This memo records a search for the biaxial strain in the (010) plane at which CrMoSb4 (P2) has a density of 7.72 g/cm³, within 0.01 g/cm³, using PET-OMat-S in UPET 0.3.1. Runs are available only at the following settings: -3, -2, -1 and 0 %.

Run 1 at -1 %: 7.62 g/cm³. Stretching a crystal usually lowers its density. With the value too low, this points to -2 % as the next setting. Result: 7.69 g/cm³.

Continuing in the same direction, the run at -3 % gives 7.72 g/cm³. The result meets the target of 7.72 g/cm³ within tolerance. The search ends after three runs.